We search 13 crystals that contain scandium for a maximum zone-centre phonon frequency without LO shift of 334.38 cm⁻¹ within 20.00 cm⁻¹, running PBEsol in the unnamed code for one candidate after another.

The mean atomic mass is available for each candidate beforehand:

```
candidate,structure,mean atomic mass (u)
ScGa5N6,P3m1,39.80
ScSb,rock salt,83.36
YSc2F9,Cmmm,29.15
LaScPb,I4/mmm,130.36
Na3Y2ScO6,C2/m,32.31
ScBN2,P3m1,20.95
ScNi2,cubic Laves,54.11
Sc4GaN5,Immm,31.96
ScAl2,cubic Laves,32.97
Sc2AlSi2,Immm,34.61
Sc3GaInN5,R3m,38.94
YSc2N3,P-3m1,36.81
ScNbMo2,P2/m,82.44
```

Among crystals that contain scandium, a higher mean atomic mass has mostly gone with a lower maximum zone-centre phonon frequency without LO shift in earlier results. The search uses this to pick candidates. We start with Sc4GaN5. Its maximum zone-centre phonon frequency without LO shift comes out as 658.39 cm⁻¹. Above the target, so the search turns to a higher mean atomic mass. ScNbMo2, at 82.44 u, yields 286.17 cm⁻¹. Since the value is too low, we choose ScNi2, whose mean atomic mass is lower at 54.11 u. The result is 341.81 cm⁻¹. The search therefore ends here, with this crystal as the one sought.